Calculations with PBEsol in the unnamed code were run on one candidate at a time to find which of 11 crystals that contain nickel had a phonon-limited resistivity at 300 K of 7.4 μΩ cm, within 1.0 μΩ cm. Earlier calculations had already given Drude plasma energy for every candidate. These values are listed below.

| candidate | structure | Drude plasma energy (eV) |
|---|---|---|
| NiRu | P4/nmm | 6.951 |
| NiAuSnSb | P3m1 | 5.988 |
| Ti2NiMo | Heusler | 3.702 |
| ZrZnNi4 | F-43m | 2.757 |
| HfAlNi2 | Heusler | 4.717 |
| ZrNi4Sn | F-43m | 2.395 |
| NiIrSi2 | Pmm2 | 4.715 |
| CaNi2P2 | I4/mmm | 4.680 |
| NiCu3 | P4/mmm | 6.425 |
| Al2Ni | P-3m1 | 6.277 |
| Al2NiAg | Heusler | 7.113 |

Among crystals that contain nickel, a higher Drude plasma energy had mostly gone with a lower phonon-limited resistivity at 300 K in earlier results, and the choice was guided by this.

The first candidate was NiAuSnSb, with a phonon-limited resistivity at 300 K of 11.8 μΩ cm.

To bring the value down toward the target, NiCu3 was taken next for its higher Drude plasma energy of 6.425 eV. The result was 3.0 μΩ cm.

The last two results, joined by a straight line, suggested a Drude plasma energy of about 6.207 eV. The next run was therefore for Al2Ni, at 6.277 eV, and gave 7.2 μΩ cm.

With a result within the tolerance around the target of 7.4 μΩ cm, this crystal was taken as the match after three runs.